The aim of this series of runs is to find the uniaxial strain along z at which the energy above the undeformed crystal of BN (P6_3/mmc) reaches 0.6 meV/atom, within 0.1 meV/atom. Each run is a PBEsol calculation in the unnamed code. Calculations in this data set can be run only at -3, -2.4, -1.8, -1.2 and −0.6 %, and no intermediate settings are available.

At −1.8 %, the starting point, the calculation yields 0.3 meV/atom. The result up to here was too low. Given that the energy rises as the crystal is deformed further, the appropriate next setting was −2.4 %, and it gave 0.6 meV/atom. With this the search was complete, since the result is within the tolerance.